### Adjustment of pressure to reach the required density of Al5BN6 (P3m1)

At which pressure does the density of Al5BN6 (P3m1) come to 3.36 g/cm³, within 0.01 g/cm³? PBEsol calculations in VASP were used to find out. The calculations could be set up at 0, 2.5, 5, 7.5 and 10 GPa and at no other settings.

The starting point was 0 GPa. The result was 3.26 g/cm³. It was known that pressure raises the density. As the current value was too low, the search moved to 2.5 GPa, which gave 3.30 g/cm³.

The step had not gone far enough. Going on to 5 GPa gave 3.33 g/cm³. A straight line through the last two runs reached the target at about 7.5 GPa. The nearest available setting was 7.5 GPa, which gave 3.37 g/cm³. This satisfied the target value, 3.36 g/cm³, within the tolerance. The search was stopped after four runs.